### Selecting from crystals that contain cobalt by net spin moment per atom

The aim is to find, among 11 crystals that contain cobalt, one with a net spin moment per atom of 2.1 μB (tolerance 0.1 μB). Candidates are calculated one by one using r2SCAN in GPAW.

The table below lists the density of states near the Fermi level of each candidate, taken from earlier calculations.

| candidate | DOS within 0.2 eV of the Fermi level (states/eV per atom) |
|---|---|
| Ga4CoIr3 (Im-3m) | 0.3 |
| CoRu (CsCl type) | 0.7 |
| LuInCo2 (Pmma) | 0.6 |
| Al2Co (CdI2 type) | 0.5 |
| Fe7Co (Im-3m) | 0.7 |
| CoRu (NiAs type) | 1.2 |
| CoCu (NiAs type) | 0.5 |
| YInCo2 (Pmma) | 0.7 |
| FeCo3 (Cu3Au type) | 0.6 |
| Fe3Co3Pt2 (P-4m2) | 0.6 |
| FeCo2Pd (C2/m) | 0.7 |

Among crystals that contain cobalt, a higher density of states near the Fermi level has mostly gone with a larger net spin moment per atom in earlier results. The search used this as a guide.

Fe3Co3Pt2 is calculated first and gives 1.9 μB.

To bring the value up, a candidate with a higher density of states near the Fermi level is needed. CoRu (CsCl type), whose density of states near the Fermi level is 0.7 states/eV per atom, gives 2.1 μB.

This crystal is therefore the one sought, and the search ends here.